For Mo4Se7S (P3m1), which biaxial strain in the (0001) plane gives a minimum direct gap of 1.051 eV within 0.020 eV? Calculations with optB88-vdW in CP2K decide. Structures: relaxed with PBE+D3(BJ) before these calculations. Given: calculations can be carried out at -1.6, -0.8, 0, +0.8 and +1.6 % and at no intermediate or further setting.

First run, at 0 %: 0.968 eV. The result falls short of the target. To find the direction, a second run is made at +1.6 %, giving 0.810 eV.

By a straight line through the last two points, the target lies at about −0.84 %. Next run at −0.8 %, the nearest possible setting, gives 1.055 eV. The result lies within the tolerance around the target 1.051 eV. The search stops after three runs.